We want to find the share of K replaced by Rb at which KBr (rock salt) has a transverse speed of sound of 1.41 km/s, give or take 0.01 km/s. The runs use PET-OMAD-S in UPET 0.3.1. For this question the available settings are 0, 25, 50, 75 and 100 %. Intermediate values cannot be run.

At 50 %, the first calculation gives 1.53 km/s.

Since the result is too high and the direction is not yet known, a second run follows at 25 %, giving 1.60 km/s.

A linear estimate from the last two runs puts the target near 93 %. We run at 100 %, the closest setting available, and get 1.41 km/s.

This meets the target of 1.41 km/s within the tolerance, so no further runs are needed.

For reference, every run is collected in the following table in the order it was carried out.

| share replaced (%) | transverse speed of sound (km/s) |
|---|---|
| 50 | 1.53 |
| 25 | 1.60 |
| 100 | 1.41 |